For YAlGaN3 (P2_1), the aim is a minimum direct gap of 2.587 eV within 0.020 eV, reached by varying the strain along [010] under uniaxial stress. The runs use PBE in VASP 6.6.1. Calculations are available only at the settings 0, +0.8, +1.6 and +2.4 %.

A first calculation at +2.4 % yields 2.913 eV. The value from the first run, made at the end of the available range, is too high. The search accordingly moves to the settings that remain on one side, beginning with +1.6 %, which gives 2.801 eV. A straight line through the last two runs reaches the target at about +0.07 %. The nearest available setting is 0 %, which gives 2.592 eV. This is within the tolerance, and the search ends after three runs.